### Finding the biaxial strain in its plane at which Ta2PdS6 (single layer) attains a chosen film height

The aim here is to find at which biaxial strain in its plane the film height of Ta2PdS6 (single layer) comes to 3.701 Å, within 0.008 Å. I answer this with CHGNet 0.3.0 calculations in the chgnet package. Calculations can be carried out only at the following settings: 0, +0.8, +1.6 and +3.2 %.

The first run, at +0.8 %, gave 3.682 Å. The result is too low, but one point cannot show the direction of change, so I added a run at +3.2 %. This gave 3.579 Å.

A linear estimate from the last two runs places the target near +0.36 %. I therefore ran at 0 %, the closest setting available, and obtained 3.722 Å. Neither 0 % nor +0.8 % brought the result within the tolerance, although these adjacent settings bracket the target of 3.701 Å. The best of the two is +0.8 %, at 3.682 Å. By linear interpolation, the target would be met at approximately +0.42 %.